# Crystals of four elements: a search on Debye temperature

Target: a Debye temperature of 343.4 K, within 10.0 K. The candidates are 8 crystals of four elements. We run PBEsol calculations in the unnamed plane-wave code, one crystal after another.

The table below shows the mean nearest-neighbour distance for each candidate. These values come from earlier calculations.

```
candidate           mean nearest-neighbour distance (Å)
Zn2Sn2Sb3P (C2)                                   2.508
Ba2ZrTiSe6 (Fm-3m)                                2.723
Ba2TiSnO6 (Fm-3m)                                 2.158
Y2ScAlO6 (C2/m)                                   1.981
Si3GeSn2N8 (Cc)                                   1.785
ZnAg2SnS4 (I-42m)                                 2.391
ZrMo3CN3 (P3m1)                                   2.170
Ga6SbAsP4 (C222)                                  2.397
```

Earlier results for crystals of four elements show a trend. Those with a larger mean nearest-neighbour distance mostly have a lower Debye temperature. We use this to guide the choice.

1. Candidate 1 is Y2ScAlO6. It gives 576.0 K.
2. Since the value is too high, we look for a larger mean nearest-neighbour distance. Ga6SbAsP4 has 2.397 Å. It gives 370.8 K.
3. A straight line through the last two results puts the target at a mean nearest-neighbour distance of about 2.453 Å. Of the remaining candidates, Zn2Sn2Sb3P comes nearest (2.508 Å). It gives 238.0 K.

After three runs, the search ends without a match. The results point to a mean nearest-neighbour distance between 2.397 Å and 2.508 Å for the wanted crystal. No candidate left to try has a mean nearest-neighbour distance in that window. The nearest value came from Ga6SbAsP4, with 370.8 K.